At which biaxial strain in the (010) plane does the mean nearest-neighbour distance of ZnAl6SiN8 (Pm) come to 1.841 Å, within 0.001 Å? We settle this by calculations with PET-OMat-S in UPET 0.3.1. Calculations are available only at the following settings: -1.5, -0.75, 0, +0.75 and +1.5 %.

The search opens with a run at 0 %, which gives 1.845 Å. The value so far is too high. Since stretching a crystal usually moves its atoms apart, the next setting to try is -0.75 %, which gives 1.841 Å. This is close enough to 1.841 Å to end the search, which took two runs in total.